Which of 11 crystals that contain sulfur has a formation energy of −1.194 eV/atom, within 0.030 eV/atom? We calculate the formation energy with AM05 in SIESTA, one candidate after another.

Each candidate comes with a known mean atomic mass, collected in the table below.

| candidate | mean atomic mass (u) |
|---|---|
| Sn4Te2SeS (C2/m) | 105 |
| SnPb2TeS2 (Imm2) | 121 |
| ZnCd3S4 (Cm) | 66 |
| Pb3SeS2 (P-3m1) | 127 |
| Mg4Te2SeS (Pm) | 58 |
| VSnS4 (Cmmm) | 50 |
| Zn2Cd3TeS4 (I-4m2) | 72 |
| MgS (rock salt) | 28 |
| Hg4SiS6 (Cc) | 93 |
| MgSn2S3 (Immm) | 60 |
| Mg3ZnS4 (P4/mmm) | 33 |

Earlier results for crystals that contain sulfur show that those with a higher mean atomic mass mostly have a higher formation energy. This guides the choice of candidates. The first candidate is ZnCd3S4, and its formation energy comes out as −0.635 eV/atom. Since the result is too high, the next candidate has a lower mean atomic mass. We choose MgS (28 u) and obtain −1.453 eV/atom. A straight line through the last two results puts the target at a mean atomic mass of about 40 u. Of the remaining candidates, Mg3ZnS4 comes closest, with 33 u, and gives −1.202 eV/atom. This crystal is the one the search looks for, so it ends here.